Tuning the band gap of GaHgCl4 (P-1) through the pressure

For GaHgCl4 (P-1), the goal is a band gap of 2.666 eV within 0.005 eV, and LDA calculations in GPAW are used to find the pressure that achieves it. Before these calculations, the structures had been relaxed with HSE06+D3. Because the runs could be performed only at 0, 1, 2 and 4 GPa, the search for the wanted value is restricted to these settings.

Starting at 0 GPa, the calculation returns 2.730 eV. With the first run at a limit of the range and its value too high, the search could move in one direction only. It turned next to 1 GPa, and the result was 2.665 eV. The value is therefore acceptable, and the search concludes after two runs in total. An interpolation between the runs places an exact value of 2.666 eV at roughly 0.98 GPa.